The target is an ionisation energy of 4.365 eV, within 0.100 eV. There are 8 films that contain lithium to choose from. Each is calculated in turn with MS2 in GPAW. All structures come from an earlier relaxation with PBEsol. The band gap of every candidate is known from earlier calculations. We list them below.

| candidate | crystal structure | film | band gap (eV) |
|---|---|---|---|
| Li2IBr(11-20) | – | 8 Å, I at the surface | 5.3 |
| CsLi2Cl3(110) | Cmcm | 21.9 Å | 6.1 |
| LiBr(11-20) | – | 8 Å, Br at the surface | 5.8 |
| Li2BrF(11-20) | – | 8 Å, F at the surface | 5.5 |
| Li2BrCl(11-20) | – | 8 Å, Cl at the surface | 6.1 |
| LiAgCl2(110) | P4/mmm | 8.0 Å | 1.7 |
| NaLi2H3(10-10) | P-3m1 | 13.1 Å | 3.3 |
| KNaLi2Te2(110) | Pmma | 9.3 Å | 2.5 |

We choose candidates using a trend in earlier results for films that contain lithium. In these, the ionisation energy is mostly higher when the band gap is larger.

First, CsLi2Cl3(110) is calculated. The result is 7.188 eV. Since the value is too high, we move to a smaller band gap. The candidate is KNaLi2Te2(110) (2.5 eV), which gives 4.407 eV. The value fits the target within the tolerance. The search ends after two runs.